We seek the pressure at which the effective hole mass of CsAu (CsCl type) equals 0.065 mₑ to within 0.005 mₑ. The calculations use PBEsol as implemented in Quantum ESPRESSO 7.5. Runs are limited to 0, 2, 4 and 8 GPa, and no intermediate settings are available.

At 0 GPa, the starting point, the result is 0.138 mₑ.

A value that is too high at the outermost setting leaves only one direction for the search. The next run therefore used 4 GPa, and the value obtained was 0.064 mₑ.

The target value is thus reached within the tolerance, and the search ends at this point.